### Finding the thickness of a film with (110) faces that gives AgIO4 (I-42m) a wanted electron affinity

At which thickness of a film with (110) faces does AgIO4 (I-42m) have an electron affinity of 6.19 eV, within 0.02 eV? To find out, we run PBE calculations in GPAW with local orbitals at several settings. Here the available settings are 3.7, 7.4, 11.1 and 14.7 Å, and results exist for no others.

Starting at 3.7 Å, the result is 5.57 eV. We started at one end of the available settings, and the value there is too low. Only the settings on the opposite side can help, so the next run uses 7.4 Å and yields 5.91 eV. The direction was right, but the step was too small. Going on to 14.7 Å yields 6.19 eV. That is close enough to the target, and the search is complete after three runs.

Taken together, the runs described so far are these, listed in the order in which they were performed:

| thickness (Å) | electron affinity (eV) |
|---|---|
| 3.7 | 5.57 |
| 7.4 | 5.91 |
| 14.7 | 6.19 |